**A search of sheets that contain oxygen for a given electron affinity**

The search covers 10 sheets that contain oxygen for an electron affinity of 2.339 eV ± 0.100 eV. Each candidate is calculated separately with r2SCAN+D3(BJ) in VASP. Crystal structures were relaxed beforehand with PBE+D3(BJ). The table lists the band gap of every candidate, taken from earlier calculations.

| candidate | form | band gap (eV) |
|---|---|---|
| MgZnH4O4 | 2 layers | 3.27 |
| SnO | single layer | 3.39 |
| MgSn2O3 | 2 layers | 1.34 |
| LaBiS2O | 2 layers | 0.85 |
| PbO | 2 layers | 2.42 |
| Bi2S2O | 2 layers | 0.82 |
| Na2SnH6O6 | 2 layers | 4.36 |
| SnPbO2 | 2 layers | 1.93 |
| SnO2 | single layer | 3.16 |
| NdIO | single layer | 1.64 |

Among sheets that contain oxygen, a larger band gap has mostly gone with a smaller electron affinity in earlier results. The search uses this to choose candidates. The first candidate is LaBiS2O, with an electron affinity of 4.444 eV. The result is above target. Next is SnPbO2, with a larger band gap of 1.93 eV, giving 3.662 eV. The last two results, joined by a straight line, point to a band gap of about 3.76 eV. Next is SnO (3.39 eV): 2.321 eV. This is close enough to 2.339 eV. The crystal sought has been found after three runs.